Finding the pressure for a set volume per atom in Fe2GeP (P-6m2)

The task is to find the pressure that brings the volume per atom of Fe2GeP (P-6m2) to 12.1 Å³, within 0.1 Å³. Each run uses PBE in VASP. Runs are possible at 0, 2.5, 5, 7.5 and 10 GPa only.

A first run at 0 GPa returns 12.8 Å³. The current value is too high. It is known that pressure lowers the volume per atom. This points the search to 2.5 GPa, and the run there gives 12.6 Å³. The last step moved the right way but not far enough, so the next run goes further, to 5 GPa. It gives 12.4 Å³. The value moved toward the target without reaching it. A run further on, at 7.5 GPa, gives 12.3 Å³. A straight line through the last two runs reaches the target at about 12.5 GPa. The nearest available setting is 10 GPa, and it gives 12.1 Å³. This meets the target of 12.1 Å³ within the tolerance, so no further run follows.